**Finding the strain along [0001] under uniaxial stress that gives ScGaO3 (R3c) a wanted density**

The aim is to find the strain along [0001] under uniaxial stress at which ScGaO3 (R3c) has a density of 5.133 g/cm³, to within 0.004 g/cm³. Runs are made with PBEsol in Quantum ESPRESSO 7.5. The calculations are limited to -3, -2, -1 and 0 %, and no other settings are possible.

We start at -3 % and obtain 5.188 g/cm³.

Current value: too high. Because stretching a crystal usually lowers its density, the search moves toward -1 %. Result: 5.133 g/cm³.

The result falls within the tolerance. No further runs are needed.